Calculations with PBE+D3(BJ) in VASP are used to find the biaxial strain in the (0001) plane at which VSnSe2S2 (P3m1) attains a maximum atomic spin moment of 1.218 μB, to within 0.004 μB. Calculations are available only at the settings -1, 0, +1 and +2 %.

The first run, at 0 %, gives 1.191 μB. This value is too low, and a single run does not show which direction to take, so a second run is made at +1 %. It gives 1.218 μB. The result therefore matches the target of 1.218 μB within the tolerance, and no further runs are needed.